# Matching a target density within crystals of the CsCl type

From 11 crystals of the CsCl type, find one with a density of 7.8 g/cm³, to within 0.4 g/cm³. Candidates are calculated singly with SevenNet-l3i5 in SevenNet. Known in advance is the mean atomic mass of every candidate:

| candidate | mean atomic mass (u) |
|---|---|
| AuW | 190 |
| IrRu | 147 |
| SrMg | 56 |
| TiRu | 74 |
| SrTl | 146 |
| AlCo | 43 |
| AlRh | 65 |
| AlIr | 110 |
| TiPt | 121 |
| TiCu | 56 |
| FeW | 120 |

To choose the next candidate, use the trend seen earlier for crystals of the CsCl type: those with a higher mean atomic mass mostly have a higher density.

Candidate one, AuW, has a density of 18.6 g/cm³. Too high. Next is TiRu, chosen for its lower mean atomic mass of 74 u, and it gives 8.4 g/cm³. A straight line through the last two results puts the target at a mean atomic mass of about 67 u. Of the crystals left, AlRh comes nearest (65 u) and gives 7.9 g/cm³. Since this result meets the target within the tolerance, this crystal is the answer.